# Adjusting biaxial strain in its plane to reach a target ionisation energy in MoCl3 (single layer)

For MoCl3 (single layer), the biaxial strain in its plane is varied until the ionisation energy comes to 5.375 eV within 0.006 eV, with each run calculated by PBE in PySCF 2.15.1. Relaxation of the structures had been done with PBEsol before this step. For now, the runs are limited to the settings 0, +1.2, +2.4 and +3.6 %.

At 0 %, the first result is 5.258 eV.

Too low at the extreme setting means the remaining settings are all on one side. The next run uses +2.4 % and returns 5.330 eV.

Using a straight line through the two latest results gives about +3.9 %, and the run at +3.6 %, the nearest setting, gives 5.372 eV.

The search is complete after three runs, since the value meets the tolerance.

In the table that follows, each run described so far is listed in the order in which it was made.

| strain (%) | ionisation energy (eV) |
|---|---|
| 0 | 5.258 |
| 2.4 | 5.330 |
| 3.6 | 5.372 |